Problem: find the biaxial strain in the (100) plane for which the strain normal to the plane of TiTaRu2 (P4/mmm) is 3.519 %, within 0.500 %. Method: calculations with PBEsol, carried out in VASP. Calculations can only be carried out at the following settings: -3, -1.5, +1.5 and +3 %.

The first run, at -3 %, gives 4.520 %.
It is known that a crystal that is stretched in a plane usually gets thinner across it. Since the value so far is too high, this points the search toward +1.5 %, and that setting gives -1.357 %.
The target lies between the results at -3 % and +1.5 %, so the next run is at -1.5 %, between the two. It gives 1.997 %.
Between the neighbouring settings -3 % and -1.5 % the result passes the target of 3.519 %, but neither of them lands within the tolerance. Of the two, -3 % comes closest, giving 4.520 %. Drawing a straight line between the two results, the target would be reached at about -2.4 %.

To close, the runs are gathered in one table, kept in the order in which they were made.

| strain (%) | normal strain (%) |
|---|---|
| -3 | 4.520 |
| 1.5 | -1.357 |
| -1.5 | 1.997 |